# Search over biaxial strain in the (001) plane for a given mean nearest-neighbour distance in Cs2AgBiCl6 (Fm-3m)

vdW-DF-C09 calculations in SIESTA are used to find at which biaxial strain in the (001) plane the mean nearest-neighbour distance of Cs2AgBiCl6 (Fm-3m) equals 2.85 Å, within 0.01 Å. Calculations can be carried out only at the following settings: -2.25, -1.5, -0.75 and 0 %.

The first run, at 0 %, gives 2.88 Å. It is known that stretching a crystal usually moves its atoms apart. With the current value too high, the search moves to -0.75 %, and the run returns 2.87 Å. Using a straight line through the last two runs, the estimate is about -2.25 %. The nearest setting, -2.25 %, yields 2.83 Å. From a linear estimate through the last two runs, the target lies near -1.50 %. The run at -1.5 %, the closest available, gives 2.85 Å. That result lies within the tolerance, so the search stops here after four runs.